This entry records a search for the thickness of a film with (100) faces that brings the ionisation energy of Na2TeO3 (Pma2) to 4.147 eV, with a tolerance of 0.004 eV. Each run uses PBE in VASP. Runs can be carried out at 5.3, 10.6, 15.9 and 21.2 Å, and nowhere in between.

The initial calculation, at 5.3 Å, returns 4.027 eV. With the first result too low at an end of the range, only one side of the settings was left to try. Setting 15.9 Å came next and yielded 4.160 eV. The results at 5.3 Å and 15.9 Å bracket the target. A run at 10.6 Å, which lies between them, gives 4.149 eV. This meets the target within the tolerance, so the search is complete after three runs.

Below is the full set of runs, listed in the order performed.

<table>
<tr><th>thickness (Å)</th><th>ionisation energy (eV)</th></tr>
<tr><td>5.3</td><td>4.027</td></tr>
<tr><td>15.9</td><td>4.160</td></tr>
<tr><td>10.6</td><td>4.149</td></tr>
</table>